At which thickness of a film with (11-20) faces does the minimum direct gap of MgTe (wurtzite) come to 3.500 eV, within 0.002 eV? Calculations with HSE06, run in VASP 6.6.1, are used to settle this. These calculations start from structures relaxed in a preceding step with r2SCAN. Calculations are limited to a fixed set of settings, namely 6.9, 9.2, 11.5 and 13.8 Å.

The first run, at 6.9 Å, gives 3.507 eV. With the starting setting at the edge of what is available and its result above the target, the search can only proceed in one direction. It moves to 11.5 Å, where the calculation returns 3.444 eV. The results at 6.9 Å and 11.5 Å lie on opposite sides of the target. The run at 9.2 Å, placed between them, returns 3.501 eV. With this, the target of 3.500 eV is met within the tolerance, and no further runs are needed.

All of these runs are collected in the following table, in the sequence in which they were carried out.

| thickness (Å) | minimum direct gap (eV) |
|---|---|
| 6.9 | 3.507 |
| 11.5 | 3.444 |
| 9.2 | 3.501 |